Tuning the film height of TiSnSe4 (single layer) by biaxial strain in its plane

Using VASP 6.6.1 with PBE, we searched for the biaxial strain in its plane that brought the film height of TiSnSe4 (single layer) to 3.166 Å, within a tolerance of 0.008 Å. Only the settings 0, +1.2, +2.4 and +4.8 % were available for the calculations.

The search began at +2.4 %, which gave 3.085 Å. The value so far was too low, so a second calculation was performed at 0 % to determine the direction. This gave 3.163 Å. With this value within the tolerance, the search ended.